## Finding the pressure that gives NiPtSi (P6_3/mmc) a chosen lattice parameter c

My aim was to find the pressure for which the lattice parameter c of NiPtSi (P6_3/mmc) comes to 5.53 Å with an accuracy of 0.01 Å. I did this with PBE in CP2K 2026.2. My calculations are limited to the settings 0, 2.5, 5, 7.5 and 10 GPa.

I began with a run at 0 GPa, which gave 5.58 Å. The value so far was too high. Since pressure usually shortens the lattice parameters, I moved to 2.5 GPa, which gave 5.53 Å. The result is within the tolerance, which ended the search after two runs.